Search over share of Cl replaced by I for a given mean nearest-neighbour distance of CsTiCl3 (cubic perovskite)

For CsTiCl3 (cubic perovskite), the mean nearest-neighbour distance depends on the share of Cl replaced by I. Runs with PBEsol in CP2K find the share of Cl replaced by I that gives 3.10 Å, within 0.02 Å. The available settings are 0, 33.3, 66.7 and 100 %. No other setting can be run.

Run 1 is at 66.7 %. It gives 2.92 Å. This is too low. The direction is not yet known, so a second run is made at 0 %. It gives 2.72 Å. The value moved away from the target. So the next run goes the other way, to 100 %. It gives 3.11 Å. The result is close enough to the target. No further run is needed. Exactly 3.10 Å lies at about 98.2 %, interpolated between the runs.

The runs are collected in the table below. The order is that of execution.

\begin{tabular}{lr}
\hline
share replaced (\%) & mean nearest-neighbour distance (Å) \\
\hline
66.7 & 2.92 \\
0 & 2.72 \\
100 & 3.11 \\
\hline
\end{tabular}